The search covers 10 crystals that contain aluminium, looking for one with a minimum direct gap of 2.08 eV, within 0.08 eV. Each candidate is calculated separately with MS2 in VASP 6.6.1. Each candidate's mean nearest-neighbour distance has been calculated before. The values are as follows.

| candidate | structure | mean nearest-neighbour distance (Å) |
|---|---|---|
| GaAlAs2 | P-4m2 | 2.45 |
| YScAlN3 | C2/m | 2.11 |
| AlBP2 | P3m1 | 2.08 |
| YAlO3 | R-3c | 1.96 |
| Al2AsP | R3m | 2.39 |
| AlInP2 | R3m | 2.41 |
| AlGa2Sb2As | Imm2 | 2.56 |
| Al5AgTe8 | F-43m | 2.69 |
| Sc8AlInN10 | P-1 | 2.20 |
| TaAlPb2O6 | P4/mmm | 2.08 |

Among crystals that contain aluminium, a larger mean nearest-neighbour distance has mostly gone with a smaller minimum direct gap in earlier results, and the search uses this to pick candidates.

Calculated first, YAlO3 yields a minimum direct gap of 5.51 eV. Since the result is too high, the search turns to AlGa2Sb2As, whose mean nearest-neighbour distance is larger at 2.56 Å. Its result is 0.54 eV. If the last two results are joined by a straight line, the target falls at a mean nearest-neighbour distance of roughly 2.37 Å. Of the remaining crystals, Al2AsP (2.39 Å) is nearest, and it yields 2.59 eV. The result is too high. Aiming lower, we pick a candidate with a larger mean nearest-neighbour distance, namely GaAlAs2 with 2.45 Å, and obtain 1.56 eV. A straight line through the last two results puts the target at a mean nearest-neighbour distance of about 2.42 Å. Of the crystals left, AlInP2 comes nearest, at 2.41 Å, and gives 2.10 eV. The value lies within the tolerance, which makes this crystal the answer to the search.